Among 10 films with (001) faces that contain molybdenum, which reaches a surface energy of 3.55 J/m² to within 0.04 J/m²? Quantum ESPRESSO calculations with PBEsol, one candidate at a time, will tell. The mean nearest-neighbour distance of each candidate is known from earlier calculations:

| candidate | crystal structure | film | mean nearest-neighbour distance (Å) |
|---|---|---|---|
| WMo2Si6(001) | C222 | 19.8 Å | 2.52 |
| Mo(001) | bcc | 9.4 Å | 2.62 |
| Ta2MoSi6(001) | C222 | 6.5 Å | 2.56 |
| W3Mo2(001) | C2/m | 10.0 Å | 2.63 |
| Ta2Mo5(001) | I4/mmm | 11.1 Å | 2.69 |
| Ni4Mo(001) | I4/m | 3.5 Å | 2.37 |
| WMo2(001) | Fmmm | 6.7 Å | 2.66 |
| AlMoB(001) | Cmcm | 7.7 Å | 2.14 |
| HfMoSi(001) | Pnma | 4.1 Å | 2.57 |
| W2MoSi6(001) | Fmmm | 6.8 Å | 2.54 |

Earlier results for films with (001) faces that contain molybdenum show that those with a larger mean nearest-neighbour distance mostly have a higher surface energy. This guides the choice of candidates.

Starting with Ni4Mo(001), the surface energy comes out at 2.91 J/m².

Too low, so next comes a crystal with a larger mean nearest-neighbour distance: W2MoSi6(001), at 2.54 Å. It gives 2.56 J/m².

The result for W2MoSi6(001) moved away from the target, against the rule of thumb, so the mean nearest-neighbour distance is not all that matters. Since that is too low, Ta2Mo5(001), with a larger mean nearest-neighbour distance of 2.69 Å, is next. Result: 4.10 J/m².

The linear estimate is a mean nearest-neighbour distance of about 2.64 Å. Of the remaining candidates, W3Mo2(001) comes closest with 2.63 Å, and it gives 3.63 J/m².

Linear estimate: mean nearest-neighbour distance ≈ 2.62 Å. Closest remaining candidate: Mo(001), at 2.62 Å. Result: 3.55 J/m².

This crystal is the one sought, and the search ends here.